Search among crystals of space group C2/c for a target formation energy

The task is to find which of 12 crystals of space group C2/c has a formation energy of -0.39 eV/atom, to within 0.08 eV/atom. The formation energy is calculated for one candidate at a time with PBEsol in VASP. The volume per atom of each candidate is known from earlier calculations and is listed below.

| candidate | volume per atom (Å³) |
|---|---|
| KCoSe2 | 23.9 |
| ZrHf3N4 | 11.4 |
| Ba2CdO3 | 18.8 |
| TaBiO4 | 13.1 |
| MoP4 | 15.9 |
| K2HfF6 | 14.1 |
| Sc2AlN3 | 10.3 |
| Ca2InPd2 | 22.4 |
| Sc3InN4 | 11.5 |
| GeO2 | 15.7 |
| AlCuAg2 | 14.9 |
| Rb3Bi2 | 45.0 |

The selection draws on earlier results for crystals of space group C2/c, in which a larger volume per atom has mostly been accompanied by a higher formation energy. We began with Ba2CdO3, which gives -2.14 eV/atom. This is below the target, so a crystal with a larger volume per atom was chosen next: KCoSe2, whose volume per atom is 23.9 Å³. It gives -0.57 eV/atom. Next comes Rb3Bi2, chosen for its larger volume per atom of 45.0 Å³ because the last result was too low, and it yields -0.32 eV/atom. The result lies within tolerance of the target of -0.39 eV/atom, so the search closes with this crystal.